Runs with LDA in VASP are used to find the biaxial strain in the (001) plane at which SrTe (rock salt) reaches a band gap of 1.36 eV. A deviation of up to 0.01 eV is accepted. Calculations are available only at -1.6, -0.8, 0, +0.8 and +1.6 %.

Run 1 is at +0.8 % and gives 1.44 eV. This is above the target. A second point is needed to see the trend. At +1.6 % the value is 1.47 eV. A linear estimate gives about -1.33 %. The run is made at -1.6 %, as close as the settings allow. The result is 1.31 eV. By a straight line through the last two results, the target lies at about -0.60 %. Of the available settings, -0.8 % is nearest. It yields 1.36 eV. The tolerance is met. The search took four runs in total.